## What pressure gives WMoO6 (P4/mmm) the wanted lattice parameter a

I want the pressure at which WMoO6 (P4/mmm) has a lattice parameter a of 3.786 Å, to within 0.004 Å. The runs are PBEsol calculations in CP2K 2026.2. Runs are possible at 0, 4, 8 and 12 GPa only, so I have to work with those points.

The first setting I try is 0 GPa. Result: 3.796 Å. Pressure usually shortens the lattice parameters. With the current value too high, that points me to 4 GPa, and the run there gives 3.775 Å. I end the search without a match. 3.786 Å lies between the results for 0 GPa and 4 GPa, which are neighbours, yet both miss by more than the tolerance. 0 GPa comes nearest with 3.796 Å. Interpolating linearly between them, I would expect 3.786 Å at about 1.9 GPa.